Locating the biaxial strain in the (001) plane at which YScSi2O7 (C2) attains a target mean nearest-neighbour distance

At which biaxial strain in the (001) plane does the mean nearest-neighbour distance of YScSi2O7 (C2) come to 1.7257 Å, within 0.0005 Å? This question is addressed by PBEsol calculations performed with ABINIT 10.8.3. Runs are available exclusively at 0, +1.2, +2.4 and +3.6 %, and no intermediate settings were examined.

A first run is performed at +2.4 % and gives 1.7335 Å.

The result to date is too high. It is established that stretching a crystal usually moves its atoms apart, so the search continues with 0 %, for which a value of 1.7255 Å is obtained.

This value meets the target within the tolerance, and no further calculations are required.